Among 10 crystals that contain lead, we look for a maximum zone-centre phonon frequency without LO shift of 747.2 cm⁻¹, to within 20.0 cm⁻¹, running MACE-MPA-0 in MACE for one candidate after another. The bulk modulus of each candidate is known from earlier calculations, as listed below.

```
candidate     structure  bulk modulus (GPa)
Ge9Pb               R3m                  63
Nb3SnPb2O9       P4/mmm                 185
MgPbSeS            Pmm2                  36
Si5PbC6            P3m1                 205
Zr3Sn2Pb5O15        R3m                 112
Mn2AlGaPb2         P4mm                  36
Nb6GaPb            Pm-3                 129
InPb2N         P6_3/mmc                  35
Sr2RuPbO6        P4/mmm                 121
NbPbAsO6           P312                  94
```

For crystals that contain lead, a higher bulk modulus has mostly gone with a higher maximum zone-centre phonon frequency without LO shift in earlier results. The choice is guided by that. With NbPbAsO6 as the starting point, the result is 690.5 cm⁻¹. That is too low, so a crystal with a higher bulk modulus is next: Zr3Sn2Pb5O15, whose bulk modulus is 112 GPa. It gives 741.4 cm⁻¹. The search ends here, after two runs: this crystal meets the target, 747.2 cm⁻¹.